Here the task is to pick, out of 11 crystals that contain nitrogen, one whose maximum zone-centre phonon frequency without LO shift is 557.68 cm⁻¹, within 20.00 cm⁻¹. Each candidate is run separately with PET-OMAD-S in UPET.

For each candidate, the mean nearest-neighbour distance is available from earlier calculations:

```
candidate      structure  mean nearest-neighbour distance (Å)
YScN2               P3m1                               2.2238
Hf3Ti2TaN6          C2/m                               2.1759
TiSiN              I-4m2                               1.9293
CuPN2              I-42d                               1.7586
YSc3AlN5              Cm                               2.1630
Sc4GaInN6             Cm                               2.1909
Zr2Hf2CN3           Imm2                               2.2529
LiMgN       half-Heusler                               2.1534
Zr3Si3N8             P-6                               1.8332
YIn2BN4           I4/mmm                               1.8719
Ga3In2As4N           R3m                               2.3634
```

Earlier results for crystals that contain nitrogen show that those with a larger mean nearest-neighbour distance mostly have a lower maximum zone-centre phonon frequency without LO shift, which helps guide the choice. For Sc4GaInN6, the first candidate, the calculation gives 635.43 cm⁻¹. To bring the value down, Zr2Hf2CN3 is next, as its mean nearest-neighbour distance is larger (2.2529 Å). The result is 601.63 cm⁻¹. The last two results, joined by a straight line, reach the target at a mean nearest-neighbour distance of about 2.3335 Å. So next is Ga3In2As4N, with 2.3634 Å, giving 569.69 cm⁻¹. It falls within the tolerance, so the crystal has been found.